### A screen of films with (110) faces for a chosen ionisation energy

The aim was to identify which of 11 films with (110) faces had an ionisation energy of 7.1 eV within 0.1 eV. Candidates were calculated one after the other with LAK in VASP. The geometries were taken from an earlier relaxation with r2SCAN.

The band gap of each candidate, known from earlier calculations, is listed below.

| candidate | crystal structure | film | band gap (eV) |
|---|---|---|---|
| NbN(110) | I4_1md | 6.1 Å | 0.349 |
| Cs2PtBr6(110) | Fm-3m | 15.0 Å | 1.722 |
| Nb2O5(110) | C2/m | 3.7 Å | 3.012 |
| Ga2SeS(110) | Pmn2_1 | 10.4 Å | 1.906 |
| TiO2(110) | I4_1/amd | 5.3 Å | 3.358 |
| InSb(110) | zinc blende | 13.8 Å | 0.879 |
| HfSnO4(110) | I4_1md | 4.8 Å | 2.959 |
| LiCl(110) | rock salt | 3.6 Å | 5.900 |
| Ba2YNbO6(110) | Fm-3m | 9.0 Å | 2.496 |
| SnPbTe2(110) | P4/mmm | 6.4 Å | 0.918 |
| TiCoBi(110) | half-Heusler | 6.3 Å | 0.200 |

Earlier results for films with (110) faces showed that those with a larger band gap mostly had a higher ionisation energy. This trend guided the choice of candidates.

1. First, 5.6 eV was obtained for Ba2YNbO6(110).
2. The value lay below the target, and the search moved to a larger band gap. The candidate TiO2(110), with a band gap of 3.358 eV, gave 7.6 eV.
3. A straight line through the last two results placed the target at a band gap of about 3.143 eV. Of the remaining candidates, Nb2O5(110) came closest, with 3.012 eV, and gave 7.1 eV.

This crystal was accordingly the one sought, and no further candidates were examined after three runs.